## The electron affinity of films with (11-20) faces: a targeted search

Calculations with PBE+rVV10L in VASP 6.6.1 are used to identify which of 12 films with (11-20) faces has an electron affinity of 2.986 eV, within 0.070 eV. The candidates are treated one at a time. The calculations were performed on structures relaxed beforehand with PBEsol.

For each candidate, the band gap has been obtained in earlier calculations. These values are as follows.

| candidate | crystal structure | film | band gap (eV) |
|---|---|---|---|
| Sn3Te2Se(11-20) | P-3m1 | 8.7 Å | 0.443 |
| BeGeAs2(11-20) | R3m | 3.8 Å | 0.892 |
| ZrSiC2(11-20) | R3m | 6.6 Å | 0.742 |
| SrMg4PbC2O2(11-20) | – | 8 Å, Pb at the surface | 0.528 |
| InAlN2(11-20) | P3m1 | 9.9 Å | 1.022 |
| MgSnN2(11-20) | R3m | 6.8 Å | 0.420 |
| Ge(11-20) | P6_3/mmc | 8.0 Å, H-capped | 1.395 |
| Pb2SeS(11-20) | P3m1 | 10.1 Å | 1.420 |
| InN(11-20) | wurtzite | 7.1 Å | 0.524 |
| MgTiBi2O6(11-20) | R-3 | 11.3 Å | 1.970 |
| PtTeS(11-20) | P3m1 | 3.8 Å | 0.659 |
| SiC3(11-20) | R3m | 4.2 Å | 0.510 |

For films with (11-20) faces, earlier results indicate that the electron affinity is mostly smaller where the band gap is larger. The choice of the next candidate follows this.

The first candidate is PtTeS(11-20), whose electron affinity comes out as 3.897 eV. With the value too high, Ge(11-20) is chosen next for its larger band gap of 1.395 eV. Its result is 3.260 eV. This is too high, so a crystal with a larger band gap is taken next: Pb2SeS(11-20), whose band gap is 1.420 eV. It gives 2.977 eV. For Pb2SeS(11-20), the value of 2.977 eV falls within the tolerance, which concludes the search after three runs.